For ZrSi (Cmcm), the density should reach 5.674 g/cm³, within 0.010 g/cm³. The task is to find the biaxial strain in the (010) plane at which this happens. Each run is a MACE-MPA-0 calculation in MACE 0.3.16. We were limited to runs at -2.25, -1.5, -0.75 and 0 %.

A first run is made at 0 %. It gives 5.636 g/cm³. So far the result is too low. Since stretching a crystal usually lowers its density, the next setting should be -1.5 %. The run with -1.5 % gives 5.774 g/cm³. A straight line through the last two runs reaches the target at about -0.41 %. The nearest available setting is -0.75 %. It gives 5.705 g/cm³. The target of 5.674 g/cm³ cannot be met with the available settings. It lies between the results of the neighbours -0.75 % and 0 %. Both results are outside the tolerance. The nearest is -0.75 %, at 5.705 g/cm³. The target would be reached at about -0.41 % on a straight line between them.